Task: find the share of Ga replaced by Al at which the density of GaAs (zinc blende) reaches 4.065 g/cm³, within 0.080 g/cm³. Calculations with TPSS in VASP answer this. The answer must come from runs at 0, 25, 50, 75 and 100 %, since these are the only settings that can be computed.

A first calculation at 0 % yields 5.164 g/cm³. The first run already used a setting at the end of the range, and its value came out too high. That leaves only the settings on one side of it, so the next run uses 25 %. It gives 4.782 g/cm³. The last two runs, joined by a straight line, meet the target at roughly 72 %. The next run is at 75 %: 4.020 g/cm³. The result lies within the tolerance, and no further runs are needed.